### LiCd2Ge (F-43m): determination of the pressure that yields a target mean nearest-neighbour distance

For LiCd2Ge (F-43m), the pressure is varied until the mean nearest-neighbour distance comes within 0.0060 Å of 2.9234 Å, with each setting calculated in UPET at the PET-MAD-S 1.6 level. Calculations can be performed only at 0, 1.5, 3 and 4.5 GPa.

Starting at 0 GPa, the first result is 2.9369 Å. The value obtained so far is too high. Since pressure usually brings the atoms closer together, the next run is made with 3 GPa, which gives 2.8835 Å. The target is enclosed by the runs at 0 GPa and 3 GPa. A setting between them, 1.5 GPa, is therefore chosen, and 2.9085 Å is obtained. The search is closed without a setting that meets the tolerance. For 0 GPa and 1.5 GPa, neighbouring settings, the results enclose the target of 2.9234 Å, but both miss it by more than allowed. 0 GPa gives the closer result, 2.9369 Å. From a linear fit through the two results, about 0.7 GPa is estimated for the target.